### Finding the biaxial strain in the (001) plane that gives Sc3CoC4 (Immm) a chosen in-plane stress

Using GPAW with PBE, we search for the biaxial strain in the (001) plane at which Sc3CoC4 (Immm) reaches an in-plane stress of −8.2 GPa, within 0.8 GPa. Calculations are available only at the following settings: -2, -1, +1 and +2 %.

We start at +2 % and obtain 7.4 GPa. The value so far is too high. Since more stretching needs more tensile stress, the next setting should lie on the side this indicates, so we try −1 %. It gives −4.2 GPa. If we draw a straight line through the last two results, it meets the target near −2.0 %. We run at −2 %, the closest setting available, and obtain −8.7 GPa. With this, the target of −8.2 GPa is met within the tolerance, and the search is complete.

For reference, the runs described above are collected in the following table, in the order they were carried out.

```
strain (%),in-plane stress (GPa)
2,7.4
-1,-4.2
-2,-8.7
```